# Finding the biaxial strain in the (0001) plane that gives SbI3 (R-3) a target static permittivity

At which biaxial strain in the (0001) plane does the static permittivity of SbI3 (R-3) come to 16.60, within 0.04? To answer this, PBE+D3(BJ) calculations are run in VASP at several settings. The set of settings for which runs can be carried out is fixed to 0, +1, +2 and +3 %.

At 0 %, the first calculation gives 16.10. The first run used the setting at one end of the available range, and its result was too low. Only settings on one side of it remain, so the next run uses +1 %, which gives 16.35. The last two results define a straight line that reaches the target at about +2.0 %. Since the closest setting available is +2 %, the next run uses it and gives 16.62. This result is within the tolerance, so the search ends here.